# Setting the strain normal to the plane of LiAl (Fd-3m) by biaxial strain in the (111) plane

Target: a strain normal to the plane of 0.35 % for LiAl (Fd-3m), within 0.04 %. Setting: biaxial strain in the (111) plane. Method: PBE in SIESTA. For this, the options are -2, -1, +1 and +2 %, with nothing outside that list.

At -1 %, the first result is 0.23 %.

So far the result is too low, and a crystal that is stretched in a plane usually gets thinner across it. That points to -2 %, and the run there gives 0.45 %. The search ends without a match. The target of 0.35 % falls between the results for the neighbouring settings -2 % and -1 %, and both miss the tolerance. -2 % comes closest with 0.45 %. Interpolating linearly puts the target at roughly -1.5 %.